**Selection of crystals of space group R-3 that contain oxygen by density**

Among 8 crystals of space group R-3 that contain oxygen, one with a density of 5.139 g/cm³, within 0.100 g/cm³, was sought. Candidates were calculated one after another with PBE+D3(BJ), using CP2K.

Each candidate's mean atomic mass had been known before the search and is given here.

```
candidate  mean atomic mass (u)
CdSnO3                       56
MgGeO3                       29
ZnSnO3                       46
MgSnO3                       38
MgSiO3                       20
Al2O3                        20
CaZnC2O6                     23
GaInO3                       47
```

The search was guided by a trend seen earlier for crystals of space group R-3 that contain oxygen: where the mean atomic mass was higher, the density was mostly higher as well.

First, ZnSnO3 was taken, giving a density of 6.540 g/cm³.

A candidate with a lower mean atomic mass was needed because the result was too high. MgGeO3, with 29 u, gave 4.769 g/cm³.

The result was too low, so a crystal with a higher mean atomic mass was taken next: MgSnO3, whose mean atomic mass is 38 u. It gave 5.405 g/cm³.

After three runs, the search ended without a match. The results so far and the rule that guided the search placed the mean atomic mass of the wanted crystal between 29 u and 38 u, but none of the untried candidates fell in that range. The closest result was that of MgSnO3, at 5.405 g/cm³.